**Finding a crystal with a wanted shear modulus among crystals that contain hafnium**

Among 14 crystals that contain hafnium, which reaches a shear modulus of 176.66 GPa to within 5.00 GPa? Calculations with UPET at the PET-OMat-S level, one crystal at a time, decide it.

Each candidate's formation energy, from earlier calculations:

```
candidate,structure,formation energy (eV/atom)
HfTa4NbC6,Cmmm,-0.692
HfWTe8,P422,-0.243
HfNbSi4,F222,-0.503
ZrHfWMo3,R3m,-0.143
ZrHfTa2Si4,Pm,-0.655
Zr2HfW3N6,P-6,-1.066
Hf3C2N,I4/mmm,-1.333
Zr3Hf2TiN4,Cm,-1.426
Zr7HfC5N3,Cm,-1.314
Hf2Ni8AsP3,Amm2,-0.707
HfTaRu4Si4,P4/mmm,-0.529
HfTiNbN3,Imm2,-1.523
HfTi3Al2C2,P3m1,-0.712
ZrHfV2Si4,Pm,-0.613
```

Among crystals that contain hafnium, a higher formation energy has mostly gone with a lower shear modulus in earlier results. The choice follows this.

1. First up is HfTi3Al2C2: 102.43 GPa.
2. Since the value is too low, we pick Hf3C2N with its lower formation energy (−1.333 eV/atom) and obtain 179.77 GPa.

That is within tolerance. This crystal is the one looked for, and the search ends.